I want to know at what biaxial strain in the (0001) plane the density of ZnSnO3 (R3m) comes to 6.474 g/cm³, within 0.010 g/cm³, and I determine this from PET-MAD-S 1.6+D3(BJ) calculations run in UPET. For this check, calculations are possible at -1.2, 0, +1.2 and +2.4 % only, and I cannot add intermediate settings.

The first run, at 0 %, gives 6.611 g/cm³. It is known that stretching a crystal usually lowers its density. The value I have is too high, so I stepped to +2.4 % on the appropriate side and obtained 6.473 g/cm³. That is within tolerance, so I stopped there. Exactly 6.474 g/cm³ would need about +2.38 %, interpolated between the runs.